To locate the share of In replaced by Al that brings the lattice parameter a of InAgSe2 (I-42d) to 8.4998 Å (tolerance 0.0100 Å), we carried out a series of HSE06 calculations with VASP 6.6.1. Calculations are available only at the following settings: 0, 25, 50, 75 and 100 %.

The first run, at 50 %, gives 8.6090 Å.

This is too high, and since the direction of change is not yet known, a second run was made at 100 %. It gives 8.4969 Å.

This lies within the tolerance of the target value, and the search therefore stops here.